Finding the thickness of a film with (11-20) faces that gives ZnCdSe2 (R3m) a chosen electron affinity

We want the electron affinity of ZnCdSe2 (R3m) to come to 3.99 eV, give or take 0.03 eV, by changing the thickness of a film with (11-20) faces. Each run is a calculation with AM05 in SIESTA 5.4.2. The crystal structures used here had been relaxed beforehand with PBEsol. Only the following settings are available for runs: 4.1, 6.2, 8.3 and 10.3 Å.

At 8.3 Å, the starting point, the result is 3.90 eV.
The value is below the target. With only one run we do not yet know the direction, so we try 10.3 Å and obtain 3.98 eV.
We have reached the target of 3.99 eV within the tolerance, which ends the search.